The aim is to set the biaxial strain in the (001) plane so that InBP2 (P-4m2) reaches a density of 4.18 g/cm³, to within 0.01 g/cm³. Calculations with LAK in VASP 6.6.1 are used for this. Only a fixed set of settings is allowed: 0, +1, +2 and +3 %.

Run one, at 0 %, returns 4.24 g/cm³.

So far the value is too high. Since stretching a crystal usually lowers its density, the search moves to +1 %. The result is 4.18 g/cm³. The target is met, so the search finishes.